### Picking one of the crystals of three elements by its transverse speed of sound

Using vdW-DF-cx in SIESTA 5.4.2, we calculate the transverse speed of sound of 11 crystals of three elements, one at a time, until we find one at 2.24 km/s within 0.04 km/s. The table below lists the mean atomic mass of each candidate, which is already known.

```
candidate,mean atomic mass (u)
SrMgGe (half-Heusler),61.52
Zn2NiCu (Pmmm),63.25
AlGa2Sb3 (I-4m2),88.62
GaTlSb2 (P-4m2),129.41
LaYCl6 (P-6),55.06
Li2InNi (F-43m),46.85
LiIn2Ir (Heusler),107.20
CaSiF6 (Fm-3m),22.77
HfNiGe (half-Heusler),103.27
Zn4Te3Se (P-43m),90.41
GaAgTe2 (P-4m2),108.20
```

For crystals of three elements, earlier results point to an opposite trend: a higher mean atomic mass mostly means a lower transverse speed of sound. That trend guides our choice. The first candidate is Zn4Te3Se, and its transverse speed of sound comes out at 2.09 km/s. Too low. The next candidate should have a lower mean atomic mass, so we pick Zn2NiCu, with 63.25 u, and get 2.12 km/s. The value lies below the target, so we turn to LaYCl6, whose mean atomic mass of 55.06 u is lower. It comes out at 2.37 km/s. From a straight line through the previous two results, the target should sit at a mean atomic mass near 59.32 u. The best match left is SrMgGe, whose mean atomic mass is 61.52 u, and it gives 2.26 km/s. With that, this crystal meets the target of 2.24 km/s, and no further candidates need checking.